## On the pressure required for a given volume per atom of MgV2O6 (C2/m)

For MgV2O6 (C2/m), the pressure is sought at which the volume per atom comes to 10.712 Å³, within 0.070 Å³. Each run is a calculation with PBEsol in VASP. The set of settings at which calculations were possible is limited to 0, 2, 4 and 8 GPa.

The search begins at 0 GPa, where the value obtained is 13.155 Å³. Given that the present result is too high, and given that pressure lowers the volume per atom, the appropriate next setting is 4 GPa. It gives 10.515 Å³. The results at 0 GPa and 4 GPa lie on either side of the target, so the next run is placed between them, at 2 GPa. It gives 10.700 Å³. The target is thus reached within the tolerance, and the search ends here.